**Which of the crystals that contain gold reaches a target bulk modulus**

Among 10 crystals that contain gold, we look for one with a bulk modulus of 96.44 GPa, within 3.00 GPa, calculating each candidate separately with PET-OMat-S in UPET. Below, the formation energy of each candidate is given as found in earlier calculations.

```
candidate              formation energy (eV/atom)
Mn2CoAuSb2 (R3m)                            -0.07
ScAlAu (P6_3mc)                             -0.75
Ag2AuIr (Pmm2)                               0.26
Al3GaAu2 (Pmmm)                             -0.12
ZnAu (CsCl type)                            -0.22
Li2AgAu (Heusler)                           -0.41
AlGaAu (half-Heusler)                       -0.33
Mn3AuIrMo3 (Pm)                              0.02
Mn2NiAuAs2 (R3m)                            -0.06
GaAuAsP (Pmm2)                              -0.04
```

Earlier results indicate that, for crystals that contain gold, the bulk modulus is mostly higher where the formation energy is higher. The choice of candidates follows this pattern.

Calculating ScAlAu first gives a bulk modulus of 92.01 GPa. To bring the value up, the search moves to a higher formation energy. With -0.41 eV/atom, Li2AgAu is chosen, and it gives 48.49 GPa. Against expectation, Li2AgAu gives a value further from the target, so the formation energy is only part of the picture. The search continues. Since the value is too low, we turn to Al3GaAu2, with a higher formation energy of -0.12 eV/atom. The result is 80.51 GPa. A linear estimate based on the last two results points to a formation energy of about 0.02 eV/atom, and Mn3AuIrMo3, the nearest remaining candidate at 0.02 eV/atom, yields 243.37 GPa. Next comes Mn2CoAuSb2, whose formation energy of -0.07 eV/atom is closest to the linear estimate of -0.11 eV/atom. Its result is 95.50 GPa. With this result, the search has found its crystal after five runs.